Which of 16 crystals of space group Pn-3m has a volume per atom of 19.135 Å³, within 0.900 Å³? To answer this, the volume per atom was calculated one candidate at a time using r2SCAN in VASP 6.6.1.

The following table gives the mean atomic mass of each candidate, which was known before the search.

\begin{tabular}{lr}
\hline
candidate & mean atomic mass (u) \\
\hline
Co2SiGe3 & 60.64 \\
Ni3Cu2PdSn2 & 80.88 \\
Y2O3 & 45.16 \\
Zn3Bi2 & 122.82 \\
Zn3P2 & 51.62 \\
In2Se & 102.87 \\
Ag2S & 82.60 \\
Li2O3 & 12.38 \\
Cu2S & 53.05 \\
Sn3As2 & 101.19 \\
Ag2Se & 98.24 \\
Cd3Sb2 & 116.15 \\
Au2S & 142.00 \\
GeC2N4 & 21.81 \\
Cu3As2 & 68.10 \\
Hg2S & 144.41 \\
\hline
\end{tabular}

Since earlier results for crystals of space group Pn-3m show that a higher mean atomic mass generally comes with a larger volume per atom, this was used as a guide in the search.

I started with Sn3As2, and its volume per atom comes out as 30.671 Å³.

As this is too high, a crystal with a lower mean atomic mass was needed, so Cu2S (mean atomic mass of 53.05 u) came next and gave 19.734 Å³.

This meets the target: Cu2S gives 19.734 Å³, after two runs in total.